Matching a wanted elastic constant C33 among crystals that contain titanium

We have 12 crystals that contain titanium and want one with an elastic constant C33 of 431 GPa, give or take 9 GPa. Each candidate gets its own PET-OMat-S calculation in UPET.

The table below shows the formation energy of every candidate, taken from earlier calculations.

| candidate | structure | formation energy (eV/atom) |
|---|---|---|
| TiAlWC | P-3m1 | -0.405 |
| Ti2CuMo | P4/mmm | -0.140 |
| TiAl2Ru3 | P-3m1 | -0.714 |
| TiCoRuSi6 | I4mm | -0.338 |
| Ti2TaAl12Mo | P4/mmm | -0.354 |
| TiNbWC2 | R3m | -0.503 |
| TiTaAl2Co4 | P4/mmm | -0.460 |
| ZrHfTiN3 | I4mm | -1.780 |
| TiPtRuW | P4mm | -0.315 |
| TiAl4Co | R-3m | -0.044 |
| Ti2AlRh | P4/mmm | -0.530 |
| TiAgPt2 | P4/mmm | -0.465 |

Earlier results for crystals that contain titanium show that those with a higher formation energy mostly have a lower elastic constant C33. This trend guides the choice of candidates. We begin with Ti2TaAl12Mo, which gives 236 GPa. The result falls short. The next candidate, ZrHfTiN3, has a lower formation energy of -1.780 eV/atom and yields 436 GPa. This is the crystal the search is after, found after two runs.